The target is a density of states near the Fermi level of 0.31 states/eV per atom, with a tolerance of 0.02 states/eV per atom, among 15 crystals that contain tantalum. Each candidate is calculated separately with MS-PBEl in VASP. The volume per atom of each candidate is already known from earlier calculations:

```
candidate  structure  volume per atom (Å³)
Ti2TaSi2      P4/mbm                  15.3
Ta2RuCN2          Pm                  11.4
TaMo5         P4/mmm                  15.9
Ta2VCN2           Pm                  10.9
TaW             Cmmm                  16.6
TaWSi2C4        P3m1                  12.0
Ta2VN3           R32                  10.1
TaWSi2Ge2       Cmmm                  14.7
TiTaAl4         Amm2                  16.0
TiTaSi2C4       P3m1                  12.1
Ta2WCN2           Pm                  11.3
TiTaAl6       P4/mmm                  15.9
TaNi2Si2      I4/mmm                  12.7
Ta2WB6          R-3m                   9.0
Ta2NbCN2          Pm                  11.7
```

In earlier results for crystals that contain tantalum, the volume per atom and the density of states near the Fermi level mostly rise together. A larger volume per atom therefore points to a higher density of states near the Fermi level, and that guides the choice.

1. I started with Ta2NbCN2 and got a density of states near the Fermi level of 0.22 states/eV per atom.
2. To bring the value up, the next candidate has a larger volume per atom: TaNi2Si2 (12.7 Å³). The result is 0.47 states/eV per atom.
3. Drawing a straight line through the last two results gives a volume per atom of roughly 12.1 Å³. The closest remaining match is TiTaSi2C4 at 12.1 Å³, with a result of 0.28 states/eV per atom.

After three runs, the search ends without a match. Going by the results so far and the rule that guided the search, the crystal we want should have a volume per atom between 12.1 Å³ and 12.7 Å³, but none of the untried candidates falls in that window. The closest result was that of TiTaSi2C4, at 0.28 states/eV per atom.